**A crystal with the wanted band gap among crystals that contain lithium**

Which of these 11 crystals that contain lithium has a band gap of 2.75 eV, within 0.30 eV? I calculated the band gap one candidate at a time with DD-r2SCANH in VASP 6.6.1. Before these calculations, the structures had been relaxed with PBEsol.

Known mean atomic mass for all candidates:

```
candidate              mean atomic mass (u)
LiHS (Pmc2_1)                            13
LiTaO2 (P6_3/mmc)                        55
LiMgBi (half-Heusler)                    80
LiMgAs (half-Heusler)                    35
Li3PO4 (I-42m)                           14
Li3NbO4 (I-42m)                          22
Li3BiO4 (I-42m)                          37
Li4Mg4BiAs3 (P-43m)                      47
Li3VO4 (I-42m)                           17
Li2Mg2BiAs (P-4m2)                       58
Li4Mg4Bi3As (P-43m)                      69
```

Earlier results for crystals that contain lithium show that those with a higher mean atomic mass mostly have a smaller band gap. That guides which candidate to try.

Li4Mg4Bi3As goes first and comes out at 1.38 eV. Too low. Going to a lower mean atomic mass, I picked Li2Mg2BiAs (58 u), which gives 1.35 eV. With Li2Mg2BiAs, the result moved off target despite its mean atomic mass. The search goes on. To raise the result, we choose a lower mean atomic mass. The candidate LiTaO2 (55 u) gives 2.85 eV. This crystal fits the target of 2.75 eV. The search ends here.